The mean nearest-neighbour distance of MgVO2 (C2/m) depends on the strain along [100] under uniaxial stress. Runs with HSE06 in the unnamed code are used to find where it comes to 2.1140 Å, within 0.0020 Å. Runs can only be done at -1, 0, +1 and +2 %. Nothing in between is available.

A first run at 0 % gives a value of 2.0915 Å. We know that stretching a crystal usually moves its atoms apart. With the value so far too low, the next setting to try is +1 %. It gives 2.1020 Å. From a linear estimate through the last two points, the target lies near +2.1 %. The closest available setting, +2 %, yields 2.1129 Å. The target of 2.1140 Å is met within the tolerance, and the search finishes after three runs.